Choosing from crystals of four elements on the basis of minimum optical phonon frequency

Candidates are drawn from 13 crystals of four elements, and for each in turn the minimum optical phonon frequency is calculated with PET-OMat-S in UPET. The aim is a value of 124 cm⁻¹, within 3 cm⁻¹. The table below lists the bulk modulus for each candidate, taken from earlier calculations.

```
candidate,structure,bulk modulus (GPa)
YSc2In2N5,C2/m,165.2
ZrHfSi8C10,Cm,185.9
K4CrCuS4,I222,25.5
Hf3W3CN5,P3m1,293.0
Be3Cd3SeS5,Cm,63.8
V4MoAs4C,P3m1,166.6
TaNb4C2N3,P-6m2,293.7
Hg8Te3SeS4,P3m1,40.2
Mg2Zn3SeS4,R3m,58.9
LiNdMgHg,F-43m,39.0
ZnAl4As4Se,R3m,63.5
TaNbV2C4,C2/m,281.2
LaZnAuSb2,P3m1,50.1
```

Within crystals of four elements, earlier work shows that a higher minimum optical phonon frequency is mostly found together with a higher bulk modulus, and candidates are chosen accordingly.

The search begins with YSc2In2N5, which gives 111 cm⁻¹.

The value lies below the target, so ZrHfSi8C10, whose bulk modulus of 185.9 GPa is higher, is calculated next, giving 125 cm⁻¹.

As the value meets the target of 124 cm⁻¹ within the tolerance, the search ends with this crystal.